The task: find the biaxial strain in the (0001) plane at which GaInSb2 (R3m) has a mean nearest-neighbour distance of 2.680 Å, to within 0.001 Å. We compute with PBEsol in VASP. Runs are possible at -1.5, -0.75, 0, +0.75 and +1.5 %, and at no other setting.

The first run, at 0 %, gives 2.694 Å.

The current result is too high. We use the fact that stretching a crystal usually moves its atoms apart and choose −0.75 % as the next setting. This run gives 2.687 Å.

Through the last two results, a straight line hits the target near −1.50 %. At −1.5 %, the nearest setting we can use, we get 2.680 Å.

That is close enough to the target 2.680 Å, and the search ends. It takes three runs in total.

The following table collects the runs in the sequence in which they are carried out.

```
strain (%)	mean nearest-neighbour distance (Å)
0	2.694
-0.75	2.687
-1.5	2.680
```